A uniaxial stress of -5.059 GPa, within 0.500 GPa, is targeted for Li4TaNb2BiO12 (R3) by varying the strain along [0001] under uniaxial stress. All runs were made in SevenNet with SevenNet-l3i5. Apart from -3, -1.5, +1.5 and +3 %, no settings are accessible to the runs.

At +1.5 %, a value of 2.439 GPa is obtained.

The value so far is too high. Since more stretching needs more tensile stress, the next run uses -1.5 %, which gives -2.425 GPa.

The linear estimate based on the last two points is about -3.1 %. Since -3 % is the nearest setting that can be used, it was run next and yields -4.816 GPa.

This falls within the tolerance, so the search is complete after three runs.